At which strain along [0001] under uniaxial stress does the volume per atom of GaCuTeS (R3m) come to 22.752 Å³, within 0.030 Å³? We run PET-MAD-S 1.6 calculations in UPET to find out. We restrict the search to -2, -1, 0, +1 and +2 %, since the setup allows runs at these settings only.

The first run, at +1 %, gives 23.019 Å³. The last run leaves the value too high. It is known that stretching a crystal usually gives it more volume. Accordingly, the next run takes −1 %, giving 22.743 Å³. This falls within the tolerance, which completes the search in two runs.